This memo tracks a search on Si (diamond). The share of Si replaced by Sn is varied until the density is 4.5 g/cm³ within 0.2 g/cm³. All runs use PBE in VASP. We can run at 0, 12.5, 50, 75 and 100 % and at no other setting.

Start at 0 %. Result: 2.3 g/cm³.

The first run used a setting at the end of the range. Its result was too low. Only settings on one side remain. The next run uses 50 %. It gives 4.4 g/cm³.

This is within the tolerance. The search ends after two runs.